Setting the minimum direct gap of Ba2HfPbO6 (P4/mmm) through the strain along [100] under uniaxial stress

Runs with PBE in CP2K 2026.2 are to find the strain along [100] under uniaxial stress at which the minimum direct gap of Ba2HfPbO6 (P4/mmm) is 0.58 eV, within 0.01 eV. Runs are possible only at 0, +1.5, +3 and +4.5 %.

First run at 0 %: 0.68 eV.

Too high at the first run, which used the outermost setting. The next run therefore uses +3 % and gives 0.61 eV.

A straight line through the last two results points to about +4.3 %. +4.5 % is the nearest setting and gives 0.58 eV.

This is within tolerance, and the search ends after three runs.